Target: a formation energy of -0.794 eV/atom, within 0.020 eV/atom, among 12 crystals that contain mercury. Calculations are PBEsol in VASP 6.6.1, one candidate per run. From earlier calculations I already have the mean nearest-neighbour distance of each candidate:

```
candidate        structure  mean nearest-neighbour distance (Å)
Hg2Ge         antifluorite                                2.851
Zn3HgSe4               R3m                                2.464
Hg4TeSeS2             Pmm2                                2.611
MgCd2HgTe4             I-4                                2.798
Hg4SeS3               P3m1                                2.564
Zr4HgGeC2            P-6m2                                2.460
Cd2Hg2TeSe3           P3m1                                2.671
Hg4PbSe2S3            I4mm                                2.684
HgPb3Te4             Pm-3m                                3.172
Na2HgSnTe2S2          Fmm2                                2.604
ZnCdHg4Se6              Cm                                2.564
CdHg3Te3Se          P4/mmm                                2.959
```

From what I have seen before for crystals that contain mercury, the mean nearest-neighbour distance and the formation energy tend to rise together. I pick candidates on that basis.

Starting with Na2HgSnTe2S2, I get a formation energy of -0.488 eV/atom.

That is too high, so next is a crystal with a smaller mean nearest-neighbour distance: Zr4HgGeC2, at 2.460 Å. It gives -0.806 eV/atom.

That matches -0.794 eV/atom within tolerance, so I have my crystal.